For Sc2AlInO6 (R3), we search for the biaxial strain in the (0001) plane that brings the strain normal to the plane to -1.5 %. A result within 0.2 % counts as a match. The method is PBE, and the program is VASP. The runs are limited to -2, -1, +1 and +2 %.

We start at -2 %. The result is 1.7 %. The value so far is too high. We know that a crystal that is stretched in a plane usually gets thinner across it. So the next run used +1 %. It gave -0.8 %. The last two runs give a linear estimate of about +1.8 %. The nearest available setting is +2 %. It gives -1.6 %. This is within the tolerance of the target, so the search ends.